## Target Fermi velocity within crystals that contain copper

Goal: find which of 16 crystals that contain copper has a Fermi velocity of 6.30 ×10⁵ m/s, within 0.40 ×10⁵ m/s. The Fermi velocity is calculated for one candidate at a time with PBE in the unnamed plane-wave code.

Each candidate and its mean nearest-neighbour distance, computed earlier:

\begin{tabular}{lr}
\hline
candidate & mean nearest-neighbour distance (Å) \\
\hline
CuAu (WC type) & 2.724 \\
Co2Cu (I4/mmm) & 2.451 \\
CoCu (WC type) & 2.499 \\
FeCuSO (P3m1) & 2.082 \\
NiCu2 (I4/mmm) & 2.517 \\
CoCu (CsCl type) & 2.458 \\
GaCuO2 (R3m) & 1.923 \\
AlCu (WC type) & 2.598 \\
Cu2AgSn (P4/mmm) & 2.789 \\
ZnCuIN (R3m) & 2.309 \\
AlCu (P4/mmm) & 2.607 \\
NiCu2Pt (C2/m) & 2.562 \\
AlCu2Au (Heusler) & 2.641 \\
MnCuAuPt (Pmm2) & 2.702 \\
NiCu (P4/mmm) & 2.507 \\
ZnNiCu2 (P4/mmm) & 2.547 \\
\hline
\end{tabular}

In crystals that contain copper, mean nearest-neighbour distance is a useful guide, since earlier results mostly pair a larger mean nearest-neighbour distance with a higher Fermi velocity. The search begins with AlCu2Au, whose Fermi velocity is 12.29 ×10⁵ m/s. The value lies above the target. A smaller mean nearest-neighbour distance is called for, and ZnCuIN, at 2.309 Å, gives 2.67 ×10⁵ m/s. Linear estimate from the last two results: a mean nearest-neighbour distance of about 2.434 Å. Next is Co2Cu (2.451 Å), the closest left, with 3.42 ×10⁵ m/s. To raise the result, the next crystal has a larger mean nearest-neighbour distance: AlCu (P4/mmm), at 2.607 Å. Its calculation gives 9.72 ×10⁵ m/s. The last two results give a linear estimate of about 2.522 Å for the mean nearest-neighbour distance. Among the remaining crystals NiCu2 is closest, at 2.517 Å. It gives 4.40 ×10⁵ m/s. A linear estimate from the last two results points to a mean nearest-neighbour distance near 2.549 Å. The closest remaining candidate is ZnNiCu2, at 2.547 Å, which gives 6.12 ×10⁵ m/s. That matches the target of 6.30 ×10⁵ m/s within the tolerance. Search done after six runs.